SiO2 (P3_221): pressure required for a target volume per atom

Calculations with PBEsol in VASP determine at which pressure the volume per atom of SiO2 (P3_221) reaches 11.70 Å³ within 0.10 Å³. Computations were restricted to 0, 4, 8 and 12 GPa.

The first run, at 0 GPa, gives 12.90 Å³. The current value is too high, and pressure lowers the volume per atom. Accordingly, 4 GPa is tried next and yields 11.69 Å³. This lies within tolerance, so the search stops after two runs. By interpolation, the value would be exactly 11.70 Å³ at about 3.97 GPa.